# Which of the crystals that contain antimony has the wanted effective electron mass?

We search 8 crystals that contain antimony for an effective electron mass of 0.503 mₑ, within 0.010 mₑ, calculating one candidate at a time with PBE+D3(BJ) in VASP 6.6.1.

Earlier calculations give the band gap of each candidate:

\begin{tabular}{lr}
\hline
candidate & band gap (eV) \\
\hline
Bi2Sb2TeSe2S3 (Cm) & 0.5 \\
Sb7AsS12 (Pm) & 1.1 \\
BiSbTeS2 (P2/m) & 0.8 \\
Sb2AsI2Cl (Pmc2\_1) & 0.4 \\
Bi3SbTe3SeS2 (Cm) & 0.5 \\
Bi5Sb3Se12 (Pm) & 0.8 \\
AgSbBr4 (P2/m) & 1.4 \\
Sb2TeSeS (P2/m) & 0.4 \\
\hline
\end{tabular}

For crystals that contain antimony, earlier results link a larger band gap to a larger effective electron mass in most cases. We let this steer the search.

First we calculate Sb2TeSeS, which gives an effective electron mass of 0.121 mₑ. That is too low, so we turn to a crystal with a larger band gap: Sb7AsS12, with 1.1 eV. It gives 0.438 mₑ. The value is too low. Next comes AgSbBr4, whose band gap of 1.4 eV is larger, and it gives 0.646 mₑ. After three runs, we stop the search. The rule and the results point to a band gap between 1.1 eV and 1.4 eV, and no candidate we have not yet tried lies in that window. Sb7AsS12 comes closest, with 0.438 mₑ.